The minimum direct gap of WSe2 (P6_3/mmc) should come to 1.446 eV, within 0.004 eV. The question is which number of layers achieves this, and LDA calculations in PySCF 2.15.1 settle it. Before these calculations, the structures had already been relaxed with rVV10. Runs were possible at a fixed set of values, namely 1, 2, 3 and 5 layers.

At 3 layers, the first calculation yields 1.460 eV. So far the value is too high. To learn which way to move, we also run at 2 layers. That gives 1.485 eV. Wrong direction, then. The search switches to the other side, at 5 layers, which yields 1.449 eV. This meets the target closely enough, and the search ends.